The aim is to find, among 13 films that contain silicon, one with a work function of 3.61 eV, within 0.05 eV. Candidates are calculated one by one with PBE in VASP.

From earlier calculations, the mean nearest-neighbour distance values are as follows.

| candidate | crystal structure | film | mean nearest-neighbour distance (Å) |
|---|---|---|---|
| HfCoSi(110) | – | 8 Å, Co at the surface | 2.3757 |
| Ti4Si3Sn(001) | – | 10 Å, Sn at the surface | 2.5323 |
| SrZn2Si2(010) | Imm2 | 4.4 Å | 2.6232 |
| Co2IrRuSi4(100) | – | 9 Å, Ir at the surface | 2.3150 |
| Si6SnPb(11-20) | R3m | 4.1 Å | 2.4625 |
| TiMoSi2(100) | – | 8 Å, Ti at the surface | 2.4462 |
| TiTaSi2(100) | Cmmm | 3.6 Å | 2.5490 |
| Co2NiSi6(11-20) | P-3m1 | 5.7 Å | 2.3027 |
| YTiSi(100) | P4/nmm | 4.0 Å | 2.6707 |
| Si2GeC(11-20) | P3m1 | 5.3 Å | 1.9949 |
| PtRuSiGe(001) | P2_1 | 9.9 Å | 2.3949 |
| ZrSi2(001) | Cmcm | 3.7 Å | 2.4911 |
| Co3Ni2Si10(001) | C2/m | 8.1 Å | 2.2950 |

For films that contain silicon, previous results link a larger mean nearest-neighbour distance to a smaller work function in most cases, which informs the next choice. The first candidate is Si2GeC(11-20), with a calculated work function of 5.11 eV. This is too high, so the next candidate has a larger mean nearest-neighbour distance: TiMoSi2(100), with 2.4462 Å. It gives 4.30 eV. To bring the value down, YTiSi(100) is taken next, with a larger mean nearest-neighbour distance of 2.6707 Å. It gives 3.13 eV. A linear estimate from the last two results gives a mean nearest-neighbour distance of about 2.5786 Å. The closest remaining candidate is TiTaSi2(100) (2.5490 Å), which yields 3.62 eV. It matches the target of 3.61 eV. Search complete after four runs.